We next determine the biaxial strain in the (100) plane that gives SiGeN2O (P2_1) a density of 3.67 g/cm³, within 0.01 g/cm³, through a series of PBE calculations in GPAW. Runs are available at -2, -1, 0, +1 and +2 % and at no other settings.

At 0 %, the starting point, the result is 3.62 g/cm³. The value so far is too low. Since stretching a crystal usually lowers its density, the next run moved to -1 %, which gave 3.67 g/cm³. This is close enough to 3.67 g/cm³ to satisfy the tolerance, and the search stops at this point.